### Searching among crystals of space group I-4m2 for a crystal with a chosen band gap

This search looks among 15 crystals of space group I-4m2 for a band gap of 0.49 eV within 0.10 eV. Each candidate is calculated in turn with PBE in VASP. As input, the calculations used structures previously relaxed with PBEsol.

The mean atomic mass is already known for each candidate and is listed below.

```
candidate,mean atomic mass (u)
In2BAs3,78
Hf2TiSiO8,47
MgCdGe,70
LiCr4BiO8,39
LiCr4SbO8,33
BaGaCuP2,67
TiSi2C3,23
GaGeBiSe4,95
HfGeO4,53
Si2Ge3Sn,65
Ga2BAs3,63
Al2GaAs3,58
LiCr4AsO8,30
GeSb2S4,63
GaIn2As3,87
```

Guiding the choice is a rule from earlier results for crystals of space group I-4m2: as mean atomic mass rises, band gap mostly falls.

The search begins with Si2Ge3Sn, which gives 0.21 eV.

The value lies below the target. A candidate with a lower mean atomic mass is needed. Al2GaAs3, at 58 u, gives 1.26 eV.

Since the result is above the target, Ga2BAs3 is chosen next for its higher mean atomic mass of 63 u. Its result is 0.54 eV.

This crystal is the one that was looked for, and the search ends here.